We looked for a change in volume per atom of 5.76 %, within 0.20 %, among 13 yttrium-doped crystals that contain oxygen. One candidate at a time was calculated with MACE-MPA-0 in MACE.

The table below lists the distance to the site's neighbours of each candidate, taken from earlier calculations.

```
candidate  crystal structure                     defect  mean distance to neighbours (Å)
ZrHf3O8                 Pmm2  Y-doped, cell of 24 atoms                           2.2679
LaMg2TaO6                R-3  Y-doped, cell of 40 atoms                           2.3197
ZrHfO4                P2_1/m  Y-doped, cell of 24 atoms                           2.3155
Sc6TeO12                 R-3  Y-doped, cell of 38 atoms                           2.2718
Zr2HfTiO8              I-42m  Y-doped, cell of 24 atoms                           2.2876
ScTaO4                  P2/c  Y-doped, cell of 24 atoms                           2.2606
Ba5Ta4O15              P-3m1  Y-doped, cell of 24 atoms                           2.8032
SrSiO3      cubic perovskite  Y-doped, cell of 40 atoms                           2.5457
HfSnO4                  Cmmm  Y-doped, cell of 24 atoms                           2.2462
WO3                   P4/nmm  Y-doped, cell of 32 atoms                           2.1645
ScAl2InO6                 R3  Y-doped, cell of 40 atoms                           2.2981
La2Ti2O7              Cmc2_1  Y-doped, cell of 44 atoms                           2.3824
BaTiO3                  P4mm  Y-doped, cell of 40 atoms                           2.8037
```

The search is guided by a trend seen in earlier results for yttrium-doped crystals that contain oxygen. In these, a larger distance to the site's neighbours is mostly accompanied by a smaller change in volume per atom.

The first calculation, for Y-doped ZrHf3O8, gave 4.07 %.

To raise the result, the next candidate needed a smaller distance to the site's neighbours. Y-doped WO3, with 2.1645 Å, gave 5.76 %.

It is therefore the crystal that was looked for. The search required two runs.